Goal: which of 15 crystals that contain thallium has a Debye temperature of 194.0 K, within 8.0 K? Debye temperature calculated one candidate at a time, with PBE in VASP 6.6.1. Mean nearest-neighbour distance of the candidates, from earlier calculations:

```
candidate          structure  mean nearest-neighbour distance (Å)
HfTl2As2S6               P-3                                 2.49
TlBiTe2                 R-3m                                 3.25
GaTlTe2               I4/mcm                                 2.88
CaTl               CsCl type                                 3.38
Cs2GaTlF6              Fm-3m                                 2.30
Tl2SnAs2S6               P-3                                 2.48
KTiTlF6                 P3m1                                 2.14
Tl3Br2Cl               P-6m2                                 3.33
Ti3TlN                 Pm-3m                                 2.28
CsTlBr2                P-3m1                                 3.49
TiTl2As2S6               P-3                                 2.47
Sc3TlC                 Pm-3m                                 2.47
KTlI2                 P4/mmm                                 3.73
LaTlO3      cubic perovskite                                 2.33
LuTl3             Cu3Au type                                 3.36
```

Earlier results on crystals that contain thallium: as the mean nearest-neighbour distance rises, the Debye temperature mostly falls. A larger mean nearest-neighbour distance usually means a lower Debye temperature. This guides which candidate to try.

1. Run 1 is LaTlO3. Its Debye temperature comes out at 282.0 K.
2. Too high. Next comes GaTlTe2, whose mean nearest-neighbour distance is larger at 2.88 Å. Its result is 136.1 K.
3. Linear estimate for mean nearest-neighbour distance: 2.66 Å. HfTl2As2S6 is closest among those left, with 2.49 Å. Value 178.6 K.
4. Too low a result points to a smaller mean nearest-neighbour distance, and TiTl2As2S6, at 2.47 Å, is calculated next, yielding 193.8 K.

This is the crystal we were looking for. The search ends.